**Which strain along [001] under uniaxial stress gives KNaZn2F6 (Fm-3m) the wanted volume per atom?**

The aim is a volume per atom of 13.84 Å³ for KNaZn2F6 (Fm-3m), within 0.02 Å³, by changing the strain along [001] under uniaxial stress. Each setting was calculated with PBE, using VASP. One thing to be aware of is that the setting cannot be varied freely. Runs are possible at -3, -1.5, 0, +1.5 and +3 % and at no other values.

A first run at 0 % gives 13.75 Å³. The current result is too low, and stretching a crystal usually gives it more volume. Putting those two together, the next setting to try was +3 %. It gave 13.94 Å³. A straight line through the last two runs reaches the target at about +1.4 %. The nearest setting available is +1.5 %, which gives 13.84 Å³. This result is within the tolerance, which ends the search.